For Pd (fcc), the linear thermal expansion coefficient at 300 K should come to 11.2 ×10⁻⁶/K, within 0.2 ×10⁻⁶/K, and the task is to find the share of Pd replaced by Au that does this. Calculations are made with PBEsol in VASP 6.6.1. For reference, the settings that can be run are 0, 25, 50, 75 and 100 %. Values in between cannot be computed directly.

I start at 75 %, which gives 12.7 ×10⁻⁶/K. This is above the target. To see how the value responds, I run at 50 % as well and get 11.3 ×10⁻⁶/K. The target of 11.2 ×10⁻⁶/K is now met within the tolerance, so the search ends after two runs.